### Picking a crystal by its density of states near the Fermi level among crystals that contain tin

The task: find, among 14 crystals that contain tin, a crystal whose density of states near the Fermi level is 0.26 states/eV per atom within 0.02 states/eV per atom. We run LDA in FLEUR, one candidate at a time. Structure relaxation was done first, with PBE+D3(BJ), and the values here build on those structures.

This table gives the known mean atomic mass for every candidate.

```
candidate  structure  mean atomic mass (u)
SnO           P4/nmm                 67.35
PtSnTe4        P-3m1                137.36
TiSnSe3S          Cm                 72.59
TiSnSe4         P2/m                 80.41
InAuSn          I4mm                143.50
ReSnS4         P-6m2                 72.19
SnSeS          P-6m2                 76.58
PtSnSe4        P-3m1                104.95
TiSn2Te6       P-3m1                116.77
ZnSnN2         P-6m2                 53.03
SnTeSe         P-3m1                108.43
SnTe2      CdI2 type                124.64
TiSnTe4         P3m1                112.83
TiSnS4          C2/m                 49.14
```

Among crystals that contain tin, a higher mean atomic mass has mostly gone with a higher density of states near the Fermi level in earlier results. That guides which candidate we try. Starting with SnTeSe, we get 0.47 states/eV per atom. Too high, which points to a lower mean atomic mass. ReSnS4, at 72.19 u, gives 0.38 states/eV per atom. Too high. We move to a lower mean atomic mass and take TiSnS4, with 49.14 u, which gives 0.20 states/eV per atom. The linear estimate from the last two results is a mean atomic mass of about 56.82 u. Of those left, ZnSnN2 is nearest at 53.03 u: 0.26 states/eV per atom. This is the crystal we were after, found after four runs.